My aim was to find the pressure for which the change in volume per atom of Ni3Pd3Si2Ge (P-6) comes to -2.0 % with an accuracy of 0.2 %. I did this with PBEsol in VASP. I could only run the calculations at 4, 8, 12 and 16 GPa.

For a starting point I chose 8 GPa. This gave -3.6 %. The first result was too low. To see which direction would bring it up, I also calculated at 12 GPa and got -5.1 %. Using the last two runs for a linear estimate, I expected the target at roughly 3.7 GPa. At 4 GPa, the closest setting I had, the result was -1.9 %. That is close enough to the target of -2.0 %, and the search ended after three runs.